**Locating the share of La replaced by Sc that yields the required density in LaLuS3 (Pnma)**

The aim is to find the share of La replaced by Sc at which the density of LaLuS3 (Pnma) reaches 5.280 g/cm³, to within 0.030 g/cm³. This is determined from calculations with PET-OMAD-S in UPET. Results can only be obtained for 0, 25, 50, 75 and 100 %.

At 50 %, the first calculation gives 5.442 g/cm³.

The result exceeds the target, and a second point is needed to see which way to go. At 100 % the value is 5.104 g/cm³.

A linear estimate from the last two runs puts the target at roughly 74 %. The closest setting available is 75 %, and it gives 5.291 g/cm³.

The result is within the tolerance, and no further runs are needed.